Calculations with PBEsol in the unnamed plane-wave code were used to establish the share of Sc replaced by Y at which Sc2InN3 (P4/mmm) attained a mean nearest-neighbour distance of 2.371 Å, with a tolerance of 0.005 Å. The grid of settings comprised 0, 12.5, 62.5, 87.5 and 100 % only.

At 0 %, the initial calculation yielded 2.234 Å. The starting run was made at the end of the available range, and its value was too low. Only settings on one side were left, and 62.5 % was tried next. It gave 2.295 Å. The change was in the right direction but insufficient. Continuing to 87.5 % gave 2.360 Å. The target had not yet been reached, although the last step went the right way, so the next run was made at 100 %, with the result 2.372 Å. The result met the target of 2.371 Å within the tolerance, so no further runs were made.